The aim of this search is to find the shear strain between [001] and [110] at which the minimum direct gap of AlAs (zinc blende) reaches 2.47 eV, within 0.01 eV. The question is answered with HSE06@PBE calculations in GPAW 26.7.0. Before these calculations, the structures were relaxed with a different method, PBE. Runs can be carried out only at 0, +1.5, +3 and +4.5 %, so the answer has to be found among these settings.

Starting at 0 %, the calculation returns 2.54 eV. The search began at one of the two extreme settings, and the value obtained there was too high. This leaves only the settings on a single side as options, and +3 % was run next. It gave 2.39 eV. Drawing a straight line through the last two runs places the target near +1.4 %. The closest setting that can be used is +1.5 %, and there the result is 2.47 eV. The value now agrees with the target of 2.47 eV within the tolerance, and the search is complete after three runs.

The table below lists all of the runs described above, in the order in which they were carried out.

\begin{tabular}{lr}
\hline
strain (\%) & minimum direct gap (eV) \\
\hline
0 & 2.54 \\
3 & 2.39 \\
1.5 & 2.47 \\
\hline
\end{tabular}